**A crystal with a specified maximum zone-centre phonon frequency without LO shift from among crystals of space group Amm2**

We sought which of 8 crystals of space group Amm2 has a maximum zone-centre phonon frequency without LO shift of 293.21 cm⁻¹, within 3.00 cm⁻¹, calculating the maximum zone-centre phonon frequency without LO shift one candidate at a time with EAM in LAMMPS 22 Jul 2025.

Table entries below give the volume per atom of each candidate as known from earlier calculations.

| candidate | volume per atom (Å³) |
|---|---|
| Fe6CoNi | 11.6 |
| Co4NiPd3 | 12.7 |
| Fe4CoNi2Pd | 12.0 |
| Fe6CoPt | 11.5 |
| Fe6CoPd | 11.9 |
| Fe2Ni2Pd3Pt | 13.1 |
| Fe3NiPdPt | 12.4 |
| Ta2WMo3 | 16.4 |

Earlier results for crystals of space group Amm2 show that those with a larger volume per atom mostly have a lower maximum zone-centre phonon frequency without LO shift. This guides the choice among the candidates. We began with Fe4CoNi2Pd, whose maximum zone-centre phonon frequency without LO shift comes out as 268.97 cm⁻¹. Being too low, this led us to a candidate with a smaller volume per atom, namely Fe6CoPt (11.5 Å³), for which the calculation gives 326.42 cm⁻¹. On a linear estimate from the two most recent results, the target corresponds to a volume per atom near 11.8 Å³. The closest remaining candidate is Fe6CoPd, at 11.9 Å³. Its result is 313.33 cm⁻¹. The search therefore concludes without finding a suitable crystal. According to the guiding rule and the values obtained so far, the volume per atom of the wanted crystal should lie between 11.9 Å³ and 12.0 Å³, but every untried candidate lies outside this window. The nearest value, 313.33 cm⁻¹, was found for Fe6CoPd.